**Tuning the volume per atom of Ge (P6_3/mmc) by share of Ge replaced by C**

The question was at which share of Ge replaced by C the volume per atom of Ge (P6_3/mmc) reached 7.462 Å³, within 0.600 Å³. I answered it with calculations using TPSS in VASP 6.6.1. The set of settings open to calculation was 0, 25, 62.5, 87.5 and 100 %, and nothing else.

At 62.5 %, the first result was 10.668 Å³. Too high, and one point was not enough to know the direction. A second run at 0 % gave 23.721 Å³. A straight line through the last two runs reached the target at about 78 %. The nearest available setting was 87.5 %, which gave 7.326 Å³. That matched the target of 7.462 Å³ within the tolerance, so I stopped.